The task was to find which of 14 crystals that contain tungsten had a density of states near the Fermi level of 0.52 states/eV per atom, within 0.02 states/eV per atom. The density of states near the Fermi level was calculated with PBEsol in GPAW 26.7.0 for one candidate at a time.

The mean nearest-neighbour distance of each candidate was already known from earlier calculations and is listed below.

\begin{tabular}{lrr}
\hline
candidate & structure & mean nearest-neighbour distance (Å) \\
\hline
Ti2W3CN4 & P3m1 & 2.14 \\
Nb2RuWC4 & Pmm2 & 2.19 \\
MnWSi2 & Amm2 & 2.39 \\
MnWSn & P6\_3/mmc & 2.66 \\
Ti2TaW3 & P3m1 & 2.72 \\
ZrWN & Cm & 2.11 \\
TiCu6W & Pmm2 & 2.53 \\
ZrWSi4 & F222 & 2.55 \\
Ir3W & P6\_3/mmc & 2.70 \\
W2Si3C5 & P3m1 & 1.92 \\
WMoSi4 & P4/mmm & 2.59 \\
WMo4As4P & Cm & 2.49 \\
PtWMo2 & P4/mmm & 2.77 \\
WMoN2 & Pmm2 & 2.16 \\
\hline
\end{tabular}

We used a trend seen in earlier results for crystals that contain tungsten: a larger mean nearest-neighbour distance mostly went with a higher density of states near the Fermi level.

We started with WMoSi4, which gave 0.09 states/eV per atom. With the result too low, we chose PtWMo2, whose mean nearest-neighbour distance of 2.77 Å was larger. Its calculation gave 0.81 states/eV per atom. From the last two results, a linear estimate pointed to a mean nearest-neighbour distance of about 2.70 Å. Among the remaining candidates, Ir3W was closest, with 2.70 Å, and its result was 0.52 states/eV per atom. With this result close enough to 0.52 states/eV per atom, the search among the crystals was complete.